One of 12 films that contain indium is to be found whose ionisation energy is 4.9 eV, to within 0.1 eV. PBEsol calculations in Quantum ESPRESSO 7.5 treat one candidate at a time. Each candidate's band gap, as found in earlier calculations, is given in the table.

| candidate | crystal structure | film | band gap (eV) |
|---|---|---|---|
| Sc3In2N5(010) | Immm | 6.8 Å | 1.22 |
| AlInO3(100) | C2/m | 18.9 Å | 2.54 |
| Al3GaIn2N6(10-10) | – | 9 Å, In at the surface | 1.19 |
| InBr(010) | Cmcm | 18.1 Å | 0.92 |
| Ga4InSb5(11-20) | R3m | 8.8 Å | 0.54 |
| GaInSbP(11-20) | R3m | 8.4 Å | 0.84 |
| Al4InAs2P3(100) | Imm2 | 4.0 Å | 1.75 |
| AlGaIn2O6(11-20) | R-3 | 7.9 Å | 1.40 |
| AlGa2In2P5(010) | Imm2 | 7.9 Å | 1.07 |
| AlInSbN(11-20) | P3m1 | 3.9 Å | 1.51 |
| ScZnInO4(11-20) | R3m | 3.4 Å | 2.39 |
| GaIn4As4P(010) | Imm2 | 8.4 Å | 0.75 |

For films that contain indium, a larger band gap has mostly gone with a higher ionisation energy in earlier results, and the choice follows this.

For AlGaIn2O6(11-20), the first candidate, the ionisation energy is 6.5 eV. Since the value is too high, the next candidate has a smaller band gap: Ga4InSb5(11-20), with 0.54 eV. Result: 4.6 eV. By a straight line through the last two points, the target lies near a band gap of 0.68 eV. GaIn4As4P(010), with 0.75 eV, comes closest and gives 4.9 eV. With this result the target 4.9 eV is met, and this crystal is the answer.